The pressure is sought at which Ag (fcc) has a product of resistivity and mean free path of 8.14 ×10⁻¹⁶ Ω m², within 0.01 ×10⁻¹⁶ Ω m², using calculations with PBEsol in GPAW. Calculations are available only at 0, 1.5, 3, 4.5 and 6 GPa.

At 0 GPa, the first run yields 8.33 ×10⁻¹⁶ Ω m². The value from the first run, made at an extreme setting, exceeds the target. With the search thus confined to one side, 1.5 GPa follows and gives 8.28 ×10⁻¹⁶ Ω m². By a linear estimate from the last two runs, the target lies at about 5.7 GPa. The nearest setting, 6 GPa, yields 8.13 ×10⁻¹⁶ Ω m². This lies within the tolerance, and the search ends after three runs.